**Looking through crystals of four elements for a target value of electronic permittivity**

Target: an electronic permittivity of 7.2, within 0.1, for one of 11 crystals of four elements. Calculations are done one at a time with PBE+D3(BJ) in Quantum ESPRESSO. Earlier calculations give the minimum direct gap of each candidate:

```
candidate   structure  minimum direct gap (eV)
BiSbI3Cl3          P3                     2.21
ZnCdI2Br2        Pmm2                     2.04
Al2Se2BrCl       Pmm2                     1.45
AlBPN             R3m                     1.72
Ca2H2BrCl        P4mm                     3.98
AlGaSeS          P3m1                     1.65
Al4TeSe2S        P3m1                     1.33
InSbI3Cl3          P3                     2.04
AlB2PN2            Cm                     1.93
LiAsNF            R3m                     2.41
CdHgI2Br2        Pmm2                     1.40
```

Choice of candidate uses a trend from earlier results: among crystals of four elements, those with a larger minimum direct gap mostly have a lower electronic permittivity. First candidate: ZnCdI2Br2, with an electronic permittivity of 4.3. The result is below target. Next comes Al4TeSe2S, whose minimum direct gap is smaller at 1.33 eV, and it gives 7.2. This is the crystal that was looked for, so the search stops here.